Target for this search: a minimum direct gap of 3.24 eV for Ga2O3 (R-3c), within 0.03 eV, set by choosing the biaxial strain in the (0001) plane. The runs are done with optB88-vdW in VASP 6.6.1. As input, the calculations used structures previously relaxed with r2SCAN. The available settings are -2.4, -1.2, 0, +1.2 and +2.4 %, and runs at settings in between are not possible.

A first run at 0 % comes out at 3.15 eV.

That is too low, and one run does not show which way to go, so a second run follows at -1.2 %. It gives 3.30 eV.

At this point the search stops with no setting inside the tolerance. For the neighbours -1.2 % and 0 % the results enclose 3.24 eV, and the nearer one is -1.2 %, with 3.30 eV. Drawing a straight line between the two results gives about -0.7 % for the target.